Search for a target transverse speed of sound among crystals of space group I-4

Among 13 crystals of space group I-4, a crystal with a transverse speed of sound of 2.31 km/s, within 0.10 km/s, is sought. Candidates are calculated one after another with PET-MAD-S 1.6, using UPET 0.3.1. Values of the volume per atom from earlier calculations are available for all candidates and are collected below.

```
candidate   volume per atom (Å³)
Si4Ge5Sn                    22.6
ZrHfGe2O8                   10.4
BeHgSn2As4                  25.2
Li2AlInTe4                  31.6
MgZnSnSe4                   27.2
Cd2SnPbP4                   26.2
MgHfCu2Te4                  29.8
LiZnPSe4                    25.0
SiGe5N8                     10.9
MgCdSi2As4                  23.7
BPO4                        10.6
Li2AlInSe4                  24.8
Li2AlInS4                   21.3
```

For crystals of space group I-4, the transverse speed of sound is mostly lower where the volume per atom is larger, according to earlier results. This relation informs the selection.

The search starts with ZrHfGe2O8, for which the calculation gives 3.71 km/s. As the value is too high, a candidate with a larger volume per atom is selected, namely Si4Ge5Sn, with 22.6 Å³. Its result is 3.13 km/s. Since the value exceeds the target, the next candidate should have a larger volume per atom. The calculation for MgZnSnSe4, whose volume per atom is 27.2 Å³, gives 1.97 km/s. A linear estimate through the last two points indicates a volume per atom of about 25.9 Å³ for the target. The remaining candidate nearest to this is Cd2SnPbP4, at 26.2 Å³, which gives 2.16 km/s. As the value is too low, a candidate with a smaller volume per atom is selected, namely BeHgSn2As4, with 25.2 Å³. Its result is 2.26 km/s. This crystal is therefore the one sought, and the search ends here.